Our question concerns TaNbNi6 (Pmm2): what biaxial strain in the (100) plane brings its in-plane stress to -5.109 GPa, give or take 0.500 GPa? To find out, we run SevenNet-l3i5 calculations in SevenNet 0.13.0. You are limited to the settings -1.5, -0.75, +0.75 and +1.5 %, and no runs can be made at values in between.

We begin with a run at -0.75 %, which gives -2.482 GPa.

Since the value is too high and more stretching needs more tensile stress, there is no need to test settings on the other side. The next run, at -1.5 %, produces -5.217 GPa. The result is within the accepted tolerance, so we can stop.